### Finding the biaxial strain in the (001) plane that gives CaMgHfGe2 (Cmmm) a chosen mean nearest-neighbour distance

For CaMgHfGe2 (Cmmm), the mean nearest-neighbour distance depends on the biaxial strain in the (001) plane. The search seeks a mean nearest-neighbour distance of 2.7360 Å, within 0.0030 Å. The calculations use VASP with PBE. Calculations are available only at -2, -1, 0, +1 and +2 %.

The first run is made at 0 %. The result is 2.7456 Å.

The last result was too high. In general, stretching a crystal usually moves its atoms apart. This led to -2 % as the next setting, with a result of 2.7118 Å.

A linear estimate from the last two runs puts the target near -0.6 %. The closest setting is -1 %, which gives 2.7284 Å.

The results for -1 % and 0 % lie on either side of the target of 2.7360 Å. These two settings are neighbours, so no setting between them is available. Neither result is within the tolerance. The nearer one is -1 %, at 2.7284 Å. A straight line between them gives about -0.6 %.